We want to find, among 10 aluminium vacancies, one with a defect formation energy of 2.8 eV give or take 0.4 eV. Each candidate is calculated in turn using the unnamed code with r2SCAN+D3(BJ). Earlier calculations give the outward shift of the neighbours of all candidates, collected in the following table.

```
candidate   crystal structure                                      defect  mean outward shift of neighbours (Å)
Al4SnO8                  C2/m  Al vacancy (4-fold site), cell of 38 atoms                                  0.13
Mg2Al3GaO8               R-3m                Al vacancy, cell of 27 atoms                                  0.18
AlGaO3                    R32                Al vacancy, cell of 39 atoms                                  0.17
Nb3AlC2              P6_3/mmc                Al vacancy, cell of 47 atoms                                 -0.01
AlB2PN2                    Cm                Al vacancy, cell of 35 atoms                                  0.04
ScAlGa2O6                  R3                Al vacancy, cell of 39 atoms                                  0.22
NaLiAl2Se4             C222_1  Al vacancy (site 1 of 2), cell of 31 atoms                                 -0.20
TiNbAl2Ru4               R-3m                Al vacancy, cell of 31 atoms                                  0.01
Al4Se3S                  P3m1  Al vacancy (site 2 of 4), cell of 31 atoms                                 -0.65
TiTaAl2                P4/mmm                Al vacancy, cell of 31 atoms                                 -0.02
```

Among aluminium vacancies, a larger outward shift of the neighbours has mostly gone with a higher defect formation energy in earlier results, and the search uses this to choose candidates.

First up is the Al vacancy in NaLiAl2Se4. The calculation gives a defect formation energy of 5.1 eV. Too high, so we pick a candidate with a smaller outward shift of the neighbours. The Al vacancy in Al4Se3S has -0.65 Å and gives 2.9 eV. This is the crystal we were looking for, and the search ends here.